The aim is to find which of 13 crystals with the half-Heusler structure has a maximum zone-centre phonon frequency without LO shift of 199.88 cm⁻¹, to within 5.00 cm⁻¹. The maximum zone-centre phonon frequency without LO shift is calculated with PBEsol in GPAW, one candidate at a time. Previous calculations give the volume per atom for each of the candidates. These values are set out in the table that follows.

| candidate | volume per atom (Å³) |
|---|---|
| LuCdSn | 25.44 |
| TiNiGe | 14.59 |
| MgCuSb | 19.47 |
| LuNiBi | 20.88 |
| CaMgGe | 25.31 |
| ZnCuP | 14.64 |
| SrMgGe | 28.34 |
| TaCoSn | 17.05 |
| MgAgSn | 22.21 |
| LiAlGe | 17.84 |
| TaPtSi | 17.56 |
| BaMgGe | 31.75 |
| LiCdAs | 20.18 |

Previous work on crystals with the half-Heusler structure shows that a larger volume per atom usually goes with a lower maximum zone-centre phonon frequency without LO shift. Within crystals with the half-Heusler structure, this serves as a guide when choosing which candidate to calculate.

The first calculation, for BaMgGe, yields 177.21 cm⁻¹. The value is too low. A crystal with a smaller volume per atom is taken next, SrMgGe (28.34 Å³), and gives 197.87 cm⁻¹. The crystal sought has therefore been found, after two runs.